In this example, the question is which of 12 crystals of space group Cmcm has a density of 11.3 g/cm³, within 0.2 g/cm³. We calculate the density for one candidate at a time, using PET-OMat-S in UPET 0.3.1.

The mean atomic mass of each candidate is already known, as listed in the table below.

```
candidate,mean atomic mass (u)
TiCu2,58.32
CsAu2I3,151.26
HfGe2,107.92
ZrGe2,78.83
Hf3AlN,115.29
CsCu2Cl3,61.06
SiGe2,57.78
ZrNi,74.96
TiGe2,64.38
HfAl,102.74
TaFeO4,50.13
ZrHf2C3,80.71
```

What do earlier results for crystals of space group Cmcm tell us? Mostly, a higher mean atomic mass goes together with a higher density, and we will let this guide the choice.

The first candidate is TaFeO4, and its density comes out as 6.2 g/cm³. This is too low, so a crystal with a higher mean atomic mass is taken next: Hf3AlN, with 115.29 u. It gives 11.4 g/cm³. This is the crystal we were looking for, so the search is finished.